One at a time, 11 crystals of space group Amm2 that contain nitrogen are calculated with PET-OMAD-S in UPET until one reaches a formation energy of -1.43 eV/atom, within 0.05 eV/atom. The volume per atom of every candidate is known from earlier calculations:

```
candidate,volume per atom (Å³)
TiTaNbN3,10.3
Ga4P3N,17.7
YSc2In2N5,12.4
Sc3Ta3Ga2N2,15.1
Zr2HfTiN2,14.6
Nb2CN,10.8
In4P3N,22.7
Ta3Nb2N5,10.7
PtPN3,16.0
Nb3CN2,11.5
Al4P3N,17.5
```

Earlier results for crystals of space group Amm2 that contain nitrogen show that a larger volume per atom mostly goes with a higher formation energy. This guides the choice.

The first candidate is PtPN3, with a formation energy of 0.25 eV/atom.

Too high, so the search moves to a smaller volume per atom and takes TiTaNbN3 (10.3 Å³), which yields -1.47 eV/atom.

With this result, the crystal sought is found after two runs.